The question here is which pressure brings the lattice parameter a of TaAl3 (I4/mmm) to 3.78 Å, within 0.01 Å. We answer it with PET-MAD-S 1.6 calculations in UPET. Results can be obtained for 0, 3, 6 and 9 GPa and nothing in between.

A first calculation at 3 GPa yields 3.81 Å.

The value so far is too high. Since pressure usually shortens the lattice parameters, the next setting to try is 6 GPa, which gives 3.78 Å. With this result inside the tolerance, the search is complete after two runs.